# Adjustment of thickness of a hydrogen-capped film with (11-20) faces for a prescribed minimum direct gap of SiC (wurtzite)

Calculations with HSE06@PBE in GPAW 26.7.0 were used to determine the thickness of a hydrogen-capped film with (11-20) faces at which the minimum direct gap of SiC (wurtzite) reaches 4.0 eV, within 0.1 eV. The crystal structures had been relaxed with r2SCAN before these calculations. No settings other than 4.6, 6.2, 7.7 and 9.2 Å were considered in the calculations.

At 9.2 Å, the first run yields 3.8 eV.

A value that was too low was obtained in the first run, which used one of the two extreme settings. The remaining candidates all lay on one side, and 7.7 Å was taken next. The result was 4.0 eV. The target 4.0 eV is thereby reached within the tolerance, and no further runs were made.